Calculations with SCAN in VASP 6.6.1 are used to find the strain along [100] under uniaxial stress that brings the density of states near the Fermi level of Hf2VPtSi4 (Pm) to 0.51 states/eV per atom, within 0.01 states/eV per atom. Structural relaxation preceded these calculations and used r2SCAN. Calculations are available only at the following settings: -1, 0, +1 and +2 %.

A first run is made at +2 %. It gives 0.46 states/eV per atom.

A value that is too low at an extreme setting leaves one direction open. The search moves to 0 %, which gives 0.51 states/eV per atom. The result meets the target of 0.51 states/eV per atom within the tolerance, so no further run is needed. The search took two runs.